# Adjusting the biaxial strain in the (0001) plane to reach a target in-plane stress in AlN (wurtzite)

At which biaxial strain in the (0001) plane does the in-plane stress of AlN (wurtzite) reach −7.50 GPa, within 0.70 GPa? To answer this I ran calculations with revPBE+D3(BJ) in Quantum ESPRESSO 7.5. As it stands, we can compute results at -1.5, -0.75, +0.75 and +1.5 % and at no other settings.

The starting point was +1.5 %, where the result was 6.53 GPa.

It is known that more stretching needs more tensile stress. As the value was too high, the next run used +0.75 %, and the result was 3.37 GPa.

The last two runs, joined by a straight line, suggest about −1.83 %. At −1.5 %, the nearest setting available, the result was −7.36 GPa.

With this result the target is met within the tolerance, after three runs.

I have collected all of these runs in the following table, in chronological order.

```
strain (%)  in-plane stress (GPa)
1.5                          6.53
0.75                         3.37
−1.5                        −7.36
```